### BaSrBi (Imm2): biaxial strain in the (100) plane needed for a given mean nearest-neighbour distance

Looking for the biaxial strain in the (100) plane that gives BaSrBi (Imm2) a mean nearest-neighbour distance of 3.4405 Å (within 0.0050 Å). Using PET-OMat-S in UPET. Settings are limited to -3.6, -2.4, -1.2 and 0 %. Other values cannot be run.

Run 1, at 0 %, gives 3.5435 Å. -2.4 % is next, because stretching a crystal usually moves its atoms apart and the value so far is too high. It gives 3.4723 Å.

From a straight line through the last two results: about -3.5 %. Nearest setting, -3.6 %, gives 3.4383 Å. This is within the tolerance of the target. The search ends.